The aim here is to find the biaxial strain in its plane for which GeSnSeS (single layer) has a band gap of 1.037 eV, to within 0.020 eV. Calculations were carried out with GPAW 26.7.0 at the LDA level. Runs are available at 0, +1, +2 and +4 % and at no other settings.

Starting at 0 %, we obtain 0.851 eV. An undershoot at the very first run, which used the outermost setting, leaves a single direction open. Moving one step in that direction, to +1 %, gives 0.944 eV. A straight line through the last two runs reaches the target at about +2.0 %. The nearest available setting is +2 %, which gives 1.045 eV. As this falls within the tolerance, the search stops, having taken three runs in total.